The question is which pressure brings the minimum direct gap of SiO2 (Pa-3) to 6.69 eV, with a tolerance of 0.02 eV. It is answered with HSE06 calculations in the unnamed code. Only the following settings can be computed: 0, 1.5, 3 and 6 GPa.

A first run at 3 GPa yields 6.79 eV. A second run at 0 GPa is needed to establish the direction, since the first value is too high. It gives 6.64 eV. From a straight line through the two latest points, the target lies at about 1.0 GPa. At 1.5 GPa, the nearest setting, the result is 6.72 eV. None of the available settings reaches 6.69 eV within the tolerance. The target lies between the results of the adjacent settings 0 GPa and 1.5 GPa, and 1.5 GPa is the closer of the two at 6.72 eV. Linear interpolation gives an estimate of about 0.9 GPa.